**Tuning the maximum zone-centre vibration frequency of In3Sn (Cmmm) by share of In replaced by Mg**

This search looks for the share of In replaced by Mg that gives In3Sn (Cmmm) a maximum zone-centre vibration frequency of 258 cm⁻¹, within 7 cm⁻¹. All runs use PBEsol in SIESTA. The choice is limited to 0, 33.3, 66.7 and 100 %. Runs at other settings are not possible.

At 66.7 %, the first calculation gives 227 cm⁻¹. Below target. With one point the trend is unknown, so 33.3 % is tried next. Result: 179 cm⁻¹. By a straight line through the last two results, the target lies near 88 %. 100 % is the closest setting available. It yields 258 cm⁻¹. This is within the tolerance. The search ends here.